This section searches for the biaxial strain in the (010) plane that gives YInN2 (Cm) a minimum direct gap of 1.03 eV, within 0.02 eV, using PBEsol in VASP 6.6.1. Runs are limited to 0, +1.2, +2.4 and +3.6 %, and no other setting can be chosen.

A first run at +1.2 % yields 1.20 eV.

Since the result is too high and a single point says nothing about the direction, we add a run at +3.6 %, which gives 0.87 eV.

The linear estimate from the last two runs is about +2.4 %, so the next run is at +2.4 %, the nearest available setting. It gives 1.04 eV.

The result is within the tolerance, which ends the search.

The runs from this workflow are gathered in the table below, in the order of execution.

```
strain (%)  minimum direct gap (eV)
1.2                            1.20
3.6                            0.87
2.4                            1.04
```